At what biaxial strain in the (0001) plane does the Fermi velocity of TiSe2 (CdI2 type) come to 3.835 ×10⁵ m/s, within 0.050 ×10⁵ m/s? To answer this, we ran calculations with PBE+D3(BJ) in VASP at a sequence of settings. The set of settings we were able to run comprises 0, +1, +2 and +3 % and nothing else.

The search opened with a run at +1 %, which gave 3.966 ×10⁵ m/s.

Since the value was above the target and one run alone gave no indication of direction, we tried +2 % next and obtained 3.733 ×10⁵ m/s.

With the neighbouring settings +1 % and +2 % bracketing the target of 3.835 ×10⁵ m/s but neither result within the tolerance, the search concluded without success. Of the two, +2 % came nearest, at 3.733 ×10⁵ m/s. Linear interpolation between them gives an estimate of about +1.6 %.